## Picking from crystals of space group P4mm by density

Candidates are 11 crystals of space group P4mm. Want density at 9.1 g/cm³, within 0.2 g/cm³. PBEsol in the unnamed plane-wave code, one at a time.

Candidates and their mean atomic mass, known in advance:

| candidate | mean atomic mass (u) |
|---|---|
| SrFe3 | 64 |
| Ni3Si | 51 |
| KNbO3 | 36 |
| BiFeO3 | 63 |
| LaPt3Si | 150 |
| Ni3Ge | 62 |
| HgTe | 164 |
| VPbO3 | 61 |
| BiS | 121 |
| LaWN3 | 73 |
| SnSe | 99 |

We pick using a trend seen before in crystals of space group P4mm. Those with a higher mean atomic mass mostly have a higher density. The trend is not assumed beyond crystals of space group P4mm.

1. Began with KNbO3, which gives 4.7 g/cm³.
2. This is below the target, so a crystal with a higher mean atomic mass is next: BiS, with 121 u. It gives 9.2 g/cm³.

This is the one. We stop here.